Finding the biaxial strain in the plane normal to [001] that gives WSi2 (I4/mmm) a target volume per atom

Using LDA in the unnamed code, the biaxial strain in the plane normal to [001] was adjusted from run to run to bring the volume per atom of WSi2 (I4/mmm) to 13.07 Å³, within 0.04 Å³. The available settings are limited to -3, -2.5, -2, -1.5, -1, -0.5, 0, +0.5, +1, +1.5, +2, +2.5 and +3 %.

Starting at +1 %, the value obtained is 13.36 Å³. It is known that stretching a crystal usually gives it more volume. As the value at this point was too high, -1 % was chosen next and returned 12.93 Å³. From a linear estimate the target should lie at roughly -0.35 %. The run is made at -0.5 %, the closest available setting, and returns 13.04 Å³. The result falls within the tolerance, which completes the search.